**Which biaxial strain in the (001) plane gives K2BrCl (P4/mmm) the wanted band gap**

The question here is which biaxial strain in the (001) plane brings the band gap of K2BrCl (P4/mmm) to 4.72 eV, within 0.01 eV. I ran PBEsol in Quantum ESPRESSO 7.5 to find it. The available runs cover -1, 0, +1 and +2 % and nothing in between.

I start at 0 % and get 4.67 eV. That is too low, and one run does not tell me which way to go, so I try +1 % next. It gives 4.63 eV.

A straight line through the last two runs reaches the target at about -1.2 %. The nearest setting available is -1 %, which gives 4.72 eV. This lies close enough to the target of 4.72 eV, and I stopped after three runs.